### Which of the crystals of space group R3m has the wanted minimum direct gap?

Using VASP with G0W0@PBE, we calculate the minimum direct gap of 14 crystals of space group R3m one at a time until one comes within 0.1 eV of 0.6 eV. All calculations start from structures that had already been relaxed with PBE+D3(BJ).

We already know the mean atomic mass of each candidate, collected in the table below.

```
candidate	mean atomic mass (u)
Mg2PI	52
Sb3AsSe3	97
LaYGeI2	111
Ga4Se3S	68
LiInPCl	47
Mg2AsBr	51
AlInO3	38
BiAsTeSe2	114
ScBiTeSe2	108
Sb2TeSeS	96
As2Te2Se	97
WTeSe	130
ScBiTe2Se	118
AgAsNF	54
```

Earlier results for crystals of space group R3m show that those with a higher mean atomic mass mostly have a smaller minimum direct gap, which helps guide the choice here.

First up is As2Te2Se, which gives 0.3 eV.

The last result is too low, which points to a crystal with a lower mean atomic mass. For Sb2TeSeS, with 96 u, we get 0.6 eV.

That settles it: this is the crystal the search set out to find.